Aim: find the number of layers at which MoS2 (P6_3/mmc) has an electron affinity of 4.65 eV (tolerance 0.01 eV). Method: LDA, run in PySCF 2.15.1. Structures were relaxed beforehand with PBE+D3(BJ). Only 1, 2, 3 and 5 layers can be run, and nothing else is available.

The first calculation, at 3 layers, comes out at 4.58 eV.
That is below the target. With only one point the direction is unclear, so a second run at 5 layers, giving 4.65 eV.
Inside the tolerance, so search finished. Total: two runs.